Here the question is which crystal among 13 crystals that contain silicon reaches a Debye temperature of 399.25 K, within 20.00 K. We calculate the Debye temperature candidate by candidate with r2SCAN in the unnamed code.

Below you find the mean atomic mass of each candidate, taken as known before the search starts.

| candidate | mean atomic mass (u) |
|---|---|
| NiRuSi2 (P2_1) | 54.0 |
| WMo2Si6 (C222) | 60.5 |
| LuNbSiGeO8 (I-4m2) | 41.4 |
| HfWSi (P3m1) | 130.1 |
| Si2GeSn (P31m) | 61.9 |
| Co4SiGe3 (R3) | 60.2 |
| Si5Ge3 (P-43m) | 44.8 |
| ZrSi3O8 (P2/m) | 25.3 |
| HfPtRuSi2 (I-4m2) | 106.2 |
| Al2SiO5 (Cmcm) | 20.3 |
| SiGeO4 (Cmmm) | 27.5 |
| Si2Ge3C (I-4m2) | 47.7 |
| Si7Ge5 (P3m1) | 46.6 |

Since earlier results for crystals that contain silicon show that those with a higher mean atomic mass mostly have a lower Debye temperature, we let the mean atomic mass guide our choice.

We begin the search with HfWSi, obtaining a Debye temperature of 214.66 K. The result lies below the target. Following the rule of thumb, we pick a crystal whose mean atomic mass is lower, namely HfPtRuSi2 (106.2 u), and obtain 390.71 K. With this result the search is over, because this crystal is the one being sought.